Using MACE-MPA-0 in MACE, we looked for the share of Zn replaced by Mg at which the longitudinal speed of sound of ZnO (rock salt) comes to 7.4 km/s, allowing a deviation of 0.1 km/s. The available runs are restricted to 0, 25, 50, 75 and 100 %, and intermediate settings were not computed.

At 25 %, the starting point, the result is 6.8 km/s. That falls short of the target. To learn which way to move, we ran a second calculation at 50 %, with a result of 7.4 km/s. The target, 7.4 km/s, is thus reached within the tolerance after two runs, and the search ends.